**Locating the biaxial strain in the (0001) plane at which CoNiRuSi6 (P3m1) attains a given density**

For CoNiRuSi6 (P3m1), the biaxial strain in the (0001) plane is sought at which the density equals 5.16 g/cm³ to within 0.01 g/cm³. The calculations employ PBEsol and were run in VASP 6.6.1. Calculations can be carried out only at the following settings: 0, +1, +2 and +3 %.

The initial run was made at 0 % and produced 5.35 g/cm³.

Because stretching a crystal usually lowers its density, a value that is too high indicates which side of the range to pursue. The run at +1 % was chosen on that basis and yields 5.28 g/cm³.

A straight line through the last two runs reaches the target at about +2.7 %. The nearest available setting is +3 %, which gave 5.16 g/cm³.

This lies within the tolerance of the target, and the search is concluded after three runs.